## ZnGeN2 (R3m): adjusting thickness of a film with (11-20) faces to reach a given minimum direct gap

For ZnGeN2 (R3m) I look for the thickness of a film with (11-20) faces that brings the minimum direct gap to 0.747 eV within 0.003 eV. The runs are PBEsol calculations done in GPAW. Calculations can be done at 4.8, 6.4, 8 and 9.5 Å and at no other settings.

At 9.5 Å the result is 0.306 eV. I began at an extreme setting, and the value came out too low. That leaves the settings on a single side, and of these I take 8 Å next. The result is 0.406 eV. The change was in the right direction but too small, so I take 4.8 Å next and obtain 0.756 eV. I choose 6.4 Å next, a setting between 4.8 Å and 8 Å, whose results enclose the target. It yields 0.749 eV. This is within the tolerance, so I stop here.